**Using the pressure to reach a target lattice parameter c for Ta3Nb2Ru3 (R-3m)**

The task: find the pressure at which Ta3Nb2Ru3 (R-3m) has a lattice parameter c of 12.8064 Å, give or take 0.0090 Å. Calculations with PBE, run in GPAW 26.7.0, will answer it. For this question, the allowed settings are 0, 3, 6 and 12 GPa. A run at any other setting is not possible.

The first calculation, at 0 GPa, gives 12.8785 Å. So far the value is too high. Since pressure usually shortens the lattice parameters, the next setting should lie on the side this points to, so we try 6 GPa. It gives 12.8313 Å. A straight line through the last two runs reaches the target at about 9.2 GPa. The nearest available setting is 12 GPa, which gives 12.7866 Å. Here no available setting hits the target. Between 6 GPa and 12 GPa, two neighbours, the results fall on either side of 12.8064 Å, and both miss the tolerance. The nearest result comes from 12 GPa: 12.7866 Å. A straight-line estimate puts the target at about 9.3 GPa.